## Target lattice parameter c of Ga3InTe2Se2 (P3m1): scan in pressure

This section finds the pressure giving Ga3InTe2Se2 (P3m1) a lattice parameter c of 16.3039 Å, within 0.0400 Å, using LDA calculations in CP2K 2026.2. No runs are provided outside the set 0, 1, 2 and 4 GPa.

The first run, at 2 GPa, gives 15.7915 Å. Value so far: too low. Physically, pressure usually shortens the lattice parameters. The search therefore moves to 1 GPa, with the result 15.9998 Å. Fitting a straight line to the last two results puts the target near -0.5 GPa. The run at 0 GPa, the closest available setting, gives 16.3201 Å. This is within the tolerance, and the search ends.